Calculations with HSE06 in VASP were used to find, among 9 crystals that contain gold, one whose band gap is 1.686 eV, within 0.100 eV. One candidate was calculated at a time.

Listed below is the mean nearest-neighbour distance of each candidate, taken from earlier calculations.

| candidate | mean nearest-neighbour distance (Å) |
|---|---|
| AuIrSe2 (R-3m) | 2.439 |
| AlGaAu2Se4 (I-4) | 2.462 |
| LaAuSe2 (Pnnm) | 2.589 |
| Ga2Au2TeS3 (C2) | 2.366 |
| CuAu (CsCl type) | 2.677 |
| ScAuO2 (R-3m) | 2.061 |
| NaSr2AuO4 (P4/mmm) | 2.194 |
| GaAuHg2Te4 (I-4) | 2.715 |
| InCd2AuSe4 (I-42m) | 2.622 |

Earlier results for crystals that contain gold show that those with a larger mean nearest-neighbour distance mostly have a smaller band gap, and this was used to guide the choice of candidates. A value of 0.000 eV was obtained for CuAu, the first candidate. Too low, so the search moved to a smaller mean nearest-neighbour distance, choosing Ga2Au2TeS3 at 2.366 Å. It gave 1.617 eV. The target of 1.686 eV is met within the tolerance, so this crystal is the one that was sought.